Which of 15 crystals of space group Fm-3m has a mean nearest-neighbour distance of 2.132 Å, within 0.040 Å? The mean nearest-neighbour distance is calculated for one candidate at a time with r2SCAN in VASP. As a guide, the known values of the mean atomic mass are listed below for each candidate.

| candidate | mean atomic mass (u) |
|---|---|
| Cs2RbBiF6 | 67.43 |
| Ba2TaRuO6 | 65.27 |
| Rb2NbBiO6 | 56.88 |
| Ba2LuNbO6 | 63.85 |
| KHf2BiO6 | 70.11 |
| Ba6GeSnO2 | 104.73 |
| Ba2LuRuO6 | 64.67 |
| SrCaHf2O6 | 58.07 |
| La2ScInO6 | 53.36 |
| Ca2NbAlO6 | 29.60 |
| Ba2ScTaO6 | 59.66 |
| Rb3BiCl6 | 67.81 |
| Cs2AgSbI6 | 125.69 |
| TiSnH6 | 21.58 |
| K2NbVO6 | 31.80 |

For crystals of space group Fm-3m, earlier results indicate that the mean nearest-neighbour distance is mostly larger when the mean atomic mass is higher. The search makes use of this.

For Rb3BiCl6, the first candidate, the mean nearest-neighbour distance comes out as 3.007 Å. Because this is too high, the search moves to TiSnH6, a crystal with a lower mean atomic mass of 21.58 u. Its result is 1.842 Å. A linear estimate from the last two results places the target near a mean atomic mass of 33.09 u. The closest remaining candidate is K2NbVO6 (31.80 u), which yields 2.077 Å. Since the result is too low, the next candidate should have a higher mean atomic mass. We choose La2ScInO6, with 53.36 u, and obtain 2.202 Å. The search ends here without a match for the target of 2.132 Å. The results obtained so far, read alongside the guiding rule, indicate that the wanted crystal should have a mean atomic mass between 31.80 u and 53.36 u. No candidate that remains untried has a mean atomic mass in this interval. Of the crystals computed, K2NbVO6 came closest, with a value of 2.077 Å.